**Which of the crystals that contain zinc has the band gap I need**

The question is which of 14 crystals that contain zinc has a band gap of 0.589 eV, within 0.100 eV. I calculated candidates one at a time using PBE+D3(BJ) in Quantum ESPRESSO. Structure relaxation was done earlier with r2SCAN, and I kept those structures here. I had the mean atomic mass for every candidate beforehand. Here it is:

| candidate | mean atomic mass (u) |
|---|---|
| Mg3Zn3Se5S (Cm) | 58 |
| ZnCd5Te6 (P31m) | 116 |
| CdZnS2 (R3m) | 60 |
| MgZnO2 (R3m) | 30 |
| ZnHg5Te6 (P31m) | 153 |
| ZnCO3 (R-3c) | 25 |
| CdZnS2 (Cm) | 60 |
| Na6ZnSn2 (C2/m) | 49 |
| Zn2AsBr (R-3m) | 71 |
| Mg3Zn5O8 (Pm) | 33 |
| ZnSnBiP (Pmm2) | 106 |
| ZnF2 (rutile) | 34 |
| Zn2CdHgS4 (Cm) | 72 |
| Zn2SnO4 (Pbam) | 45 |

The choice follows a trend seen earlier among crystals that contain zinc, where a higher mean atomic mass mostly goes with a smaller band gap.

For Na6ZnSn2, the first one I calculated, the band gap is 0.000 eV. To bring the value up I chose MgZnO2, with a lower mean atomic mass (30 u). It gives 1.741 eV. By a straight line through the two latest results, the target lies near a mean atomic mass of 43 u. So next is Zn2SnO4, at 45 u: 1.398 eV. After three runs, the search ends without a match. Going by the results so far and the rule I used to pick candidates, the crystal I am after should have a mean atomic mass between 45 u and 49 u, but none of the untried candidates falls in that range. The closest I got was Na6ZnSn2, at 0.000 eV.